Choosing the biaxial strain in the (0001) plane that gives La5YO9 (P3m1) a target density

Suppose we need La5YO9 (P3m1) with a density of 6.433 g/cm³, within 0.010 g/cm³. Which biaxial strain in the (0001) plane achieves this? Calculations with MACE-MPA-0+D3(BJ) in MACE will tell. Calculations are available only at the following settings: -2.4, -1.2, 0, +1.2 and +2.4 %.

At 0 %, the first result is 6.542 g/cm³.

So far the result is too high. We know that stretching a crystal usually lowers its density. Following that, the next run uses +2.4 % and yields 6.439 g/cm³. With this result inside the tolerance, the search ends after two runs.